Which pressure brings the mean nearest-neighbour distance of MoSi2 (I4/mmm) to 2.596 Å? We accept results within 0.002 Å. Each run is done with VASP 6.6.1 at the PBE level. Runs are only possible at 0, 3, 6 and 12 GPa.

We start at 0 GPa. The result is 2.605 Å.

So far the result is too high. From physics, pressure usually brings the atoms closer together. The next setting is chosen on the side this points to. 3 GPa gives 2.596 Å. That is within the tolerance of the target. The search ends here.